Which of 13 crystals that contain oxygen has a density of 8.061 g/cm³, within 0.100 g/cm³? The density is calculated with PBE in VASP, one candidate at a time.

Known values of the mean atomic mass for all candidates:

| candidate | mean atomic mass (u) |
|---|---|
| SrZnTeO (Cmcm) | 74.1 |
| Ba3Zr2HfO9 (P-3m1) | 61.1 |
| ZrSiGe2O8 (P3) | 32.7 |
| BaPb3S2O10 (Cm) | 61.4 |
| CaZrO3 (R-3) | 35.9 |
| Ca2ZrTiO6 (I4/m) | 31.5 |
| Sn2CO2 (I-4m2) | 56.3 |
| Lu2GaInO6 (P-6m2) | 63.0 |
| SrNbAl2O6 (P-3m1) | 33.0 |
| Sc2AlCu3O6 (C2/m) | 33.6 |
| Sr3ZrHf2O9 (P4/mmm) | 57.0 |
| Zr2HfTiO8 (P-4m2) | 44.7 |
| Na3PtO2 (P4_2/mnm) | 49.3 |

Earlier results for crystals that contain oxygen show that those with a higher mean atomic mass mostly have a higher density. This guides the choice among the candidates.

The first candidate is SrNbAl2O6, with a density of 4.558 g/cm³. Too low, so the search moves to a higher mean atomic mass. The choice is Lu2GaInO6, with 63.0 u, which gives 8.000 g/cm³. The result lies within the tolerance, so this crystal is the one sought. The search took two runs.